Biaxial strain in the (0001) plane needed for a given in-plane stress in MgBr2 (CdI2 type)

The aim is to find the biaxial strain in the (0001) plane at which MgBr2 (CdI2 type) has an in-plane stress of −0.35 GPa, within 0.07 GPa. Method: PBE+D3(BJ) in VASP 6.6.1. Runs are possible only at the following settings: -1, -0.5, +0.5 and +1 %.

At +1 % the result is 0.71 GPa. The current value is too high. It is known that more stretching needs more tensile stress. This points to −0.5 %, and the run there gives −0.38 GPa. This meets the target of −0.35 GPa within the tolerance, and the search ends after two runs.